# Search over strain along [0001] under uniaxial stress for a target volume per atom in Ga5Sb3As2 (R3m)

This section follows a search for the strain along [0001] under uniaxial stress that brings the volume per atom of Ga5Sb3As2 (R3m) to 27.220 Å³, with a tolerance of 0.050 Å³, based on PBE runs in VASP 6.6.1. Runs are available at -3, -1.5, 0, +1.5 and +3 % and at no other settings, which means the setting in question can only be one of these.

The search begins at 0 %, where the result is 27.497 Å³. It is known that stretching a crystal usually gives it more volume. With the current value too high, this pointed the search toward −1.5 %, and the run there gave 27.251 Å³. This satisfies the tolerance, and the search is complete.